Which pressure gives KCaNbWO6 (F-43m) a lattice parameter a of 7.90 Å? A deviation of up to 0.01 Å is accepted. The lattice parameter a is calculated with r2SCAN in VASP. Runs are possible only at 0, 2.5, 5, 7.5 and 10 GPa.

The first setting tried is 0 GPa. It yields 7.94 Å.

The value so far is too high. Since pressure usually shortens the lattice parameters, the next setting is 2.5 GPa. It gives 7.91 Å.

This is within the tolerance. The search ends.